I look for the biaxial strain in the (0001) plane that gives GaS (R-3m) a minimum direct gap of 2.1 eV, within 0.1 eV. Method: PBE+D3(BJ), run in the unnamed code. The available settings are -2.4, -1.2, 0, +1.2 and +2.4 %, and nothing in between.

At 0 % the result is 1.5 eV. Too low. One run does not show which way to go, so I try −2.4 %. It gives 2.1 eV. That meets the target of 2.1 eV, and I end the search.